**Searching among crystals that contain cadmium for a prescribed band gap**

Which of 9 crystals that contain cadmium has a band gap of 0.25 eV, within 0.04 eV? Calculations with LDA in FLEUR answer this, one candidate at a time. All structures had first been relaxed with r2SCAN, and the present calculations were carried out on these relaxed structures. The table below lists the mean atomic mass, already known, for each of the candidates.

```
candidate	mean atomic mass (u)
CdS (zinc blende)	72
HfCdN2 (I4_1/amd)	80
Mg3CdO4 (Pm-3m)	31
Zn2CdHgSe2S2 (P3m1)	83
ZnCd3S4 (I-42m)	66
LuCd (CsCl type)	144
CdPbTeSe (R3m)	132
CdSnAsP (R3m)	84
NaCdSi (P4/nmm)	54
```

Earlier results for crystals that contain cadmium show that those with a higher mean atomic mass mostly have a smaller band gap. This guides the choice among the candidates.

The search starts with CdPbTeSe, and the result is 0.00 eV.

Being too low, this points towards a lower mean atomic mass. The candidate Zn2CdHgSe2S2, with a mean atomic mass of 83 u, gives 0.39 eV.

The value is above the target, and the next candidate is therefore CdSnAsP, whose mean atomic mass of 84 u is higher. Its result is 0.00 eV.

Taken together, the results so far and the rule that guided the search place the wanted crystal at a mean atomic mass between 83 u and 84 u. None of the candidates not yet computed falls within that interval, so the search ends here without a match. The closest result was that of Zn2CdHgSe2S2, at 0.39 eV.